Calculations with PBEsol in VASP are used to find the pressure at which TaVO4 (Cmmm) has a volume per atom of 10.27 Å³. A deviation of up to 0.04 Å³ is accepted. The search is limited to the settings 0, 5, 10, 15 and 20 GPa, since runs are possible there and nowhere else.

The first run, at 0 GPa, gives 10.90 Å³. So far the result is too high. It is known that pressure lowers the volume per atom. This points to 10 GPa as the next setting, which gives 10.47 Å³. Drawing a straight line through the last two results puts the target near 14.7 GPa. The next run is at 15 GPa, the nearest setting available, and gives 10.29 Å³. That meets the target within the tolerance, so the search finishes with three runs.